Searching over the strain along [001] under uniaxial stress for a wanted volume per atom in AlW3 (Immm)

The target for AlW3 (Immm) is a volume per atom of 15.776 Å³, within 0.010 Å³. The setting to find is the strain along [001] under uniaxial stress, and PBE calculations in CP2K are used for it. Only a fixed set of settings can be run here: 0, +1.2, +2.4 and +3.6 %.

Run one is at 0 % and yields 15.709 Å³. So far the result is too low. We know that stretching a crystal usually gives it more volume. That points to +2.4 %, which gives 15.856 Å³. Drawing a straight line through the last two results gives roughly +1.1 %. The nearest setting we can use is +1.2 %, and it gives 15.780 Å³. Good enough. The search is finished.